Which of 10 crystals that contain carbon has a density of 4.948 g/cm³, within 0.300 g/cm³, is settled here by calculating the candidates one after another with r2SCAN in GPAW. For all candidates, the known mean atomic mass is given in the following table.

| candidate | structure | mean atomic mass (u) |
|---|---|---|
| ZrNb3C4 | Pmmm | 52.2 |
| TaMoC2 | P4/mmm | 75.2 |
| TiWCN | R3m | 64.4 |
| HfMoC2 | R-3m | 74.6 |
| Si8GeSnC6 | Pm | 30.5 |
| TiCrSiC | R3m | 35.0 |
| Ge3C | P-4m2 | 57.5 |
| Si2GeC5 | Cm | 23.6 |
| HfTaC | P3m1 | 123.8 |
| TiMoSiC | R3m | 46.0 |

For crystals that contain carbon, earlier results indicate that a higher mean atomic mass usually comes with a higher density. The search uses this as a guide.

The first candidate is TiMoSiC, with a density of 5.857 g/cm³. The result is too high, so the next candidate should have a lower mean atomic mass: TiCrSiC, at 35.0 u, which gives 4.908 g/cm³. The tolerance is satisfied, which identifies this crystal as the one the search was looking for.